### Finding the strain along [11-20] under uniaxial stress that gives Mo2Te3Se (P3m1) a chosen volume per atom

The strain along [11-20] under uniaxial stress is adjusted until the volume per atom of Mo2Te3Se (P3m1) lies within 0.01 Å³ of 24.25 Å³. Each run uses rev-vdW-DF2 as implemented in VASP. Each calculation must use one of the settings 0, +0.5, +1 and +1.5 %. Settings outside this list are not available.

The initial setting is 0 %. It gives 24.05 Å³. The value obtained so far was too low. It is known that stretching a crystal usually gives it more volume. The next run therefore used +1 %, on the side this points to. It gave 24.19 Å³. The last two runs suggest, by a linear estimate, a setting of about +1.43 %. The closest available one is +1.5 %. It gives 24.25 Å³. This value is within the tolerance. The search ends after three runs.